This section records a search among 11 crystals that contain hafnium for one with a formation energy of -1.8634 eV/atom, with a tolerance of 0.0900 eV/atom. Candidates are calculated one after another with PBE using CP2K. The table below gives the mean nearest-neighbour distance of each candidate, taken from earlier calculations.

| candidate | structure | mean nearest-neighbour distance (Å) |
|---|---|---|
| ZrHfGeSnO8 | I-4 | 1.951 |
| ZrHfSe4 | I4_1/a | 2.631 |
| ZrHf3CN3 | Pmm2 | 2.267 |
| HfTa2NbCo6Ge2 | P3m1 | 2.514 |
| HfSi2GeO8 | C2/m | 1.843 |
| Mg4HfSiO8 | C2/m | 1.919 |
| HfTiSi4 | F222 | 2.595 |
| ZrHf3N4 | Cmmm | 2.245 |
| HfO2 | Pca2_1 | 2.053 |
| ZrHfSO | P-6m2 | 2.448 |
| HfSnS4 | Imma | 2.575 |

In earlier results for crystals that contain hafnium, a higher formation energy was mostly found where the mean nearest-neighbour distance was larger. This relation, limited to crystals that contain hafnium, is used to select candidates.

1. Beginning with ZrHfSe4, the result is -1.0765 eV/atom.
2. Since the result exceeds the target, ZrHfSO is chosen next for its smaller mean nearest-neighbour distance of 2.448 Å. Its value is -1.8470 eV/atom.

The search therefore ends here, after two runs, with this crystal as the answer.